Setting the volume per atom of CoNiCu (P3m1) by varying the strain along [1-100] under uniaxial stress

The aim here is to find the strain along [1-100] under uniaxial stress at which the volume per atom of CoNiCu (P3m1) comes to 11.221 Å³, within 0.006 Å³. Each step is an EAM calculation run in LAMMPS. Calculations are available only at -3, -2, -1 and 0 %, so the answer has to be one of these settings.

The first run, at 0 %, gives 11.261 Å³. Because stretching a crystal usually gives it more volume and the current value is too high, the search moves to -1 %. The result there is 11.217 Å³. This is within the tolerance, so the search ends here.